Among 9 crystals that contain lutetium, the search looks for a degree of spin polarisation near the Fermi level of 101.8 %, within 3.0 %. Each candidate is calculated in turn with PBE in FLEUR. The structures used here were relaxed with PBEsol in advance.

Each candidate's mean atomic mass is known beforehand, as listed below.

```
candidate    structure  mean atomic mass (u)
EuLuCl6            P-6                    67
LuVHg             I4mm                   142
LuCo3Ag2        P6/mmm                    95
LuMnRh2        Heusler                   109
LuMn2      cubic Laves                    95
LuCo2      cubic Laves                    98
CaLu2CrO6          R-3                    54
LuFe2Pb2        I4/mmm                   140
DyLuFe4          F-43m                    93
```

Among crystals that contain lutetium, a higher mean atomic mass has mostly gone with a lower degree of spin polarisation near the Fermi level in earlier results, and the choice follows this. DyLuFe4 is run first and yields 55.4 %. To bring the value up, CaLu2CrO6 follows, whose mean atomic mass of 54 u is lower. Result: 100.0 %. With this result the search is complete: this crystal meets 101.8 %.